**Determination of the pressure at which HfMoCN (P-6) attains a specified lattice parameter c**

Calculations with r2SCAN in VASP 6.6.1 are used to establish the pressure that gives HfMoCN (P-6) a lattice parameter c of 5.8204 Å, to within 0.0040 Å. No settings other than 0, 4, 8 and 12 GPa are available for runs.

At 12 GPa, a value of 5.7981 Å is obtained.

The current value being too low, the next setting is taken on the side indicated by the fact that pressure usually shortens the lattice parameters. At 8 GPa, 5.8200 Å is found.

Accordingly, 8 GPa is the setting sought, with a value of 5.8200 Å.